Protocol: finding a chosen minimum direct gap within a set of crystals of space group P4/mmm that contain oxygen

This experiment searches 10 crystals of space group P4/mmm that contain oxygen for a minimum direct gap of 3.68 eV, allowing 0.10 eV either way. Each candidate is calculated separately with rev-vdW-DF2, using VASP 6.6.1. Lattice and atomic positions were taken from an earlier relaxation carried out with r2SCAN. The following table lists the candidates with their mean atomic mass, which is known beforehand.

```
candidate,mean atomic mass (u)
BaHf2PbO6,80
W2TeO9,53
Sr2NbAlO6,39
BaCaHf2O6,63
SrCaHf2O6,58
Mg2ScTaO6,37
SrHf2PbO6,75
YMg2TaO6,41
BaHf2SnO6,71
SrHf2SnO6,66
```

Earlier results for crystals of space group P4/mmm that contain oxygen show that those with a higher mean atomic mass mostly have a larger minimum direct gap. This guides the choice of the next candidate. We start with Mg2ScTaO6. Its minimum direct gap comes out as 1.71 eV. The value is too low. We move to a higher mean atomic mass and take BaCaHf2O6 (63 u), which gives 3.71 eV. The deviation is within the tolerance. The crystal sought has therefore been found after two runs.